The question here is simple: which biaxial strain in the (001) plane gives Y2SiGeO7 (Pm) a minimum direct gap of 6.052 eV, to within 0.008 eV? We answer it step by step with HSE06@PBE calculations in GPAW 26.7.0. Note for beginners: the structures were not relaxed with the same method. That step was done beforehand with PBE. You cannot pick any setting you like, though. A run can be carried out at -2, -1, 0, +1 and +2 % only.

Our first calculation is at +1 %. The result is 5.945 eV. Since the result is too low and one point tells us nothing about the direction, we add a run at 0 %. This gives 5.992 eV.

The last two runs define a straight line, which crosses the target near -1.3 %. The closest setting on offer is -1 %. It gives 6.029 eV. A straight line through the last two runs reaches the target at about -1.6 %. The nearest setting available is -2 %, which gives 6.052 eV. The result is close enough to the target value of 6.052 eV, so no further runs are needed.